This search looks for the pressure at which the product of resistivity and mean free path of CuPt (R-3m) hits 7.826 ×10⁻¹⁶ Ω m² to within 0.010 ×10⁻¹⁶ Ω m², using PBEsol as implemented in the unnamed code. Only 0, 5, 10, 15 and 20 GPa are available as settings for a run.

The first run, at 0 GPa, gives 8.046 ×10⁻¹⁶ Ω m². With the first run at an end of the range and its value too high, there is just one side left to search. Next in line is 5 GPa, giving 7.962 ×10⁻¹⁶ Ω m². Drawing a straight line through the last two points puts the target near 13.1 GPa. So we go to 15 GPa, which gives 7.830 ×10⁻¹⁶ Ω m². That is within the tolerance, so the search ends here.